We want to find the biaxial strain in the (001) plane at which Ga3AlN4 (Pm) has a density of 5.51 g/cm³, give or take 0.01 g/cm³. To do so, we run calculations with PBE in VASP. Only the following settings can be computed: -3, -2, -1 and 0 %.

At 0 %, the starting point, the result is 5.28 g/cm³. It is known that stretching a crystal usually lowers its density. Because the result obtained so far is too low, the next run uses -1 %, and it yields 5.36 g/cm³. Drawing a straight line through the two most recent results points to about -2.9 %. We take the closest setting, -3 %, and get 5.51 g/cm³. The target of 5.51 g/cm³ has now been reached closely enough, and the search finishes after three runs.